Which strain along [100] under uniaxial stress gives the wanted volume per atom for Ge4Te3Se (Pm)

The volume per atom of Ge4Te3Se (Pm) should come to 26.68 Å³, within 0.03 Å³. The question is which strain along [100] under uniaxial stress achieves this. Runs with rev-vdW-DF2 in VASP 6.6.1 are used to find out. Only -1.6, -0.8, 0, +0.8 and +1.6 % can be used. Other settings are not available for runs.

A first calculation at +0.8 % gives 26.99 Å³. So far the result is too high. Since stretching a crystal usually gives it more volume, the search moves to -0.8 %. That run gives 26.58 Å³. The runs at -0.8 % and +0.8 % lie on either side of the target. The setting 0 % lies between them. There the value is 26.69 Å³. That is close enough to 26.68 Å³. No further runs are needed.